Which of 13 crystals that contain aluminium has a band gap of 0.556 eV, within 0.100 eV? We calculated the band gap with r2SCAN+rVV10 in VASP 6.6.1, one candidate at a time. Prior to these calculations, the geometries were relaxed with PBEsol. Below, each candidate is listed together with its known mean atomic mass.

```
candidate,mean atomic mass (u)
Al4CoNiPd2 (I4mm),54.80
Al2Ga3Sb3P2 (Cm),69.04
LuScAl2O6 (P4/mmm),36.99
Al2GaInN4 (Cm),36.82
HfAlTlP2 (P-4m2),94.36
AlGa2BAs2N2 (Pm),44.39
AlBiO3 (R3c),56.79
Y2ScAlN4 (R3m),38.22
Sc2AlInN4 (Cm),35.97
ScAl3O6 (R3),22.19
AlNi2AuSb2 (R3m),97.48
AlBSbN (R3m),43.39
Al5CuAg4 (P-6m2),62.99
```

Among crystals that contain aluminium, a higher mean atomic mass has mostly been found together with a smaller band gap in earlier results, and the selection of candidates was guided accordingly.

1. For AlBSbN, the first candidate, the calculation yields 0.000 eV.
2. Since the result is too low, Sc2AlInN4, whose mean atomic mass is lower at 35.97 u, was calculated next, giving 1.707 eV.
3. Fitting a straight line to the last two points, the target corresponds to a mean atomic mass near 40.97 u. Y2ScAlN4, at 38.22 u, is the nearest candidate left and yields 0.605 eV.

With the tolerance met, this crystal is identified as the one sought.